Crystals that contain magnesium: selection by refractive index at 589 nm with excitons

The question addressed was which of 9 crystals that contain magnesium would have a refractive index at 589 nm with excitons of 1.998 with a tolerance of 0.020. Calculations with G0W0+BSE in VASP 6.6.1 were performed on one candidate at a time. These calculations were performed on structures relaxed in advance with r2SCAN.

The table below gives the energy of the first bright exciton of every candidate, as known from previous calculations.

```
candidate        first bright exciton (eV)
MgO (rock salt)                        7.3
Ca2MgO3 (P-3m1)                        6.3
MgF2 (rutile)                         10.1
MgTa2O6 (C2/m)                         5.3
MgO (P4_2/mnm)                         5.3
MgTiO3 (R3c)                           5.1
MgV2O6 (C2/m)                          2.9
CaMgC2O6 (R-3)                         6.9
MgO (R-3m)                             6.2
```

Earlier results for crystals that contain magnesium showed that those with a higher energy of the first bright exciton mostly had a lower refractive index at 589 nm with excitons, and this guided the choice of candidates.

The first calculation, for Ca2MgO3, yielded 1.870. To raise the result, a candidate with a lower energy of the first bright exciton was selected, namely MgTa2O6 (5.3 eV). It gave 1.988. The crystal was therefore the one sought, and the search concluded.